We searched for the strain along [110] under uniaxial stress at which Mg2Si (antifluorite) had a mean nearest-neighbour distance of 2.7064 Å, allowing a deviation of 0.0020 Å. All runs used PBEsol in VASP. We restricted ourselves to -2.25, -1.5, -0.75 and 0 %, because no calculations could be carried out at any other setting.

The first run, at 0 %, gave 2.7387 Å.
We were too high at this stage. Since stretching a crystal usually moves its atoms apart, we moved to −0.75 %, on the side that should correct this. That run gave 2.7279 Å.
Using a linear estimate from the last two runs, we expected the target at about −2.24 %. The run at −2.25 %, the nearest available setting, gave 2.7076 Å.
The run at −2.25 % gave 2.7076 Å, which met the target. In total we made three runs.